We look for the biaxial strain in the (110) plane that brings the maximum zone-centre phonon frequency without LO shift of Cu2O (Pn-3m) to 699.85 cm⁻¹, within 1.00 cm⁻¹, calculating each setting with rigid-ion Morse in LAMMPS. Only the settings -1.2, 0, +1.2 and +2.4 % are available, so the search is limited to these values.

The first run, at 0 %, gives 706.00 cm⁻¹.

Since the value is too high and one run cannot tell the direction, we also run at −1.2 %. The result is 721.23 cm⁻¹.

Since the step went the wrong way, we run at +2.4 % on the opposite side and get 692.87 cm⁻¹.

A straight line through the last two runs reaches the target at about +1.5 %. The nearest available setting is +1.2 %, which gives 699.81 cm⁻¹.

That is within the tolerance, and the search ends after four runs.

Below is the full list of runs, kept in the order in which they were done.

| strain (%) | max. phonon at Γ, no LO shift (cm⁻¹) |
|---|---|
| 0 | 706.00 |
| −1.2 | 721.23 |
| 2.4 | 692.87 |
| 1.2 | 699.81 |